Finding the biaxial strain in the (001) plane that gives K2Se (antifluorite) a chosen density

For K2Se (antifluorite), I searched for the biaxial strain in the (001) plane that gives a density of 2.217 g/cm³ within 0.007 g/cm³, using calculations with r2SCAN in VASP 6.6.1. My calculations are limited to the settings 0, +1.2, +2.4 and +3.6 %.

I started at 0 % and got 2.300 g/cm³. The value so far was too high. Since stretching a crystal usually lowers its density, I moved to +2.4 %, which gave 2.232 g/cm³. I had moved in the right direction but was still short of the target, so my next run was at +3.6 %, further along. The result was 2.197 g/cm³. I found no setting that works. The neighbouring settings +2.4 % and +3.6 % give results on either side of 2.217 g/cm³, yet both are outside the tolerance. Of the two, +2.4 % comes closest with 2.232 g/cm³, and a linear estimate puts the target at about +2.9 %.

All of the runs from this section are summarised below in the order they were made.

```json
[
  {"strain (%)": 0, "density (g/cm³)": 2.300},
  {"strain (%)": 2.4, "density (g/cm³)": 2.232},
  {"strain (%)": 3.6, "density (g/cm³)": 2.197}
]
```